Crystals of space group P4/mmm that contain tin: screening by net spin moment per atom

Calculations with r2SCAN in VASP 6.6.1 are used to identify, among 10 crystals of space group P4/mmm that contain tin, a crystal with a net spin moment per atom of 0.4 μB, within 0.1 μB. Candidates are taken one at a time. The volume per atom of each candidate, known from earlier calculations, is listed in the following table.

```
candidate  volume per atom (Å³)
La2NiSnO6                 12.76
MnNi6Sn                   11.90
Sr2RuSnO6                 12.88
BaFe2SnO6                 11.71
CoNi6Sn                   11.65
Ni6PtSn                   12.24
FeNi6Sn                   11.74
Ba2RuSnO6                 13.59
Ca2IrSnO6                 12.57
PrLuSn6                   25.95
```

In selecting candidates, use was made of the observation that crystals of space group P4/mmm that contain tin with a larger volume per atom mostly have a smaller net spin moment per atom, according to earlier results.

For the first candidate, Ca2IrSnO6, the net spin moment per atom comes out as 0.1 μB.

The result lies below the target, so CoNi6Sn, whose volume per atom is smaller at 11.65 Å³, is calculated next. It yields 0.6 μB.

A straight line through the last two results puts the target at a volume per atom of about 12.02 Å³. Of the remaining candidates, MnNi6Sn comes nearest, with 11.90 Å³, and gives 0.7 μB.

The result for MnNi6Sn moved away from the target, contrary to the rule of thumb, so the volume per atom does not alone determine the outcome. The search continues. To lower the result, a candidate with a larger volume per atom is selected: Ni6PtSn (12.24 Å³), giving 0.3 μB.

Its value lies within the tolerance, and it is thus the crystal sought.